# Searching crystals that contain gallium for a chosen bulk modulus

Which of 10 crystals that contain gallium has a bulk modulus of 59 GPa, within 5 GPa? We calculate the bulk modulus with PET-OMat-S in UPET, one candidate at a time. From earlier calculations, the candidates have the following values of formation energy.

```
candidate,structure,formation energy (eV/atom)
Ga2PbH2,P-3m1,0.2091
Al4GaInN6,P3m1,-0.9924
Ga6AsN5,Cm,-0.2955
Ga3In4Sb7,R3m,-0.1058
Al2Ga4As5N,Pm,-0.3460
GaCuSeS,P3m1,-0.4100
TiGaSb,Fdd2,-0.3347
Al5Ga2N7,R3m,-1.1753
GaAs,Pa-3,-0.1964
CrGa8W,C2/m,0.0928
```

Earlier results for crystals that contain gallium show that those with a higher formation energy mostly have a lower bulk modulus. We use this to guide the choice of the next candidate.

The first candidate is Ga3In4Sb7, with a bulk modulus of 38 GPa.

Since the result is below the target, we look for a lower formation energy. Ga6AsN5, at -0.2955 eV/atom, gives 129 GPa.

From a linear estimate, a formation energy of about -0.1496 eV/atom should hit the target. Of the remaining crystals, GaAs is closest at -0.1964 eV/atom, and its result is 56 GPa.

This result meets the tolerance, so this crystal is the one we wanted.